Which of 11 crystals of space group Pnma has a minimum direct gap of 1.105 eV, within 0.100 eV? The minimum direct gap is calculated for one candidate at a time with r2SCAN in the unnamed plane-wave code.

Values of the volume per atom from earlier calculations are given for each candidate in the table below.

```
candidate,volume per atom (Å³)
BaZrTe3,34.34
LaLuS3,24.36
ThTe2,32.03
BaZrS3,24.78
SrSnS3,22.98
SrCaSi,30.28
Lu3NbO7,12.67
LaScO3,13.32
MgH2,8.15
CsSnBr3,37.37
BaZrSe3,27.92
```

For crystals of space group Pnma, earlier calculations indicate that the minimum direct gap is mostly smaller where the volume per atom is larger. The selection of candidates follows this trend. The search begins with BaZrTe3, which gives 0.191 eV. The value lies below the target, so BaZrSe3, whose volume per atom of 27.92 Å³ is smaller, is calculated next, giving 0.656 eV. The straight line through the two most recent results meets the target at a volume per atom of about 21.72 Å³. Nearest of the rest is SrSnS3, at 22.98 Å³, with a result of 1.412 eV. A linear estimate from the last two results places the target near a volume per atom of 24.99 Å³. The closest remaining candidate is BaZrS3, at 24.78 Å³, which yields 1.082 eV. As the value meets the target of 1.105 eV within the tolerance, the search ends with this crystal.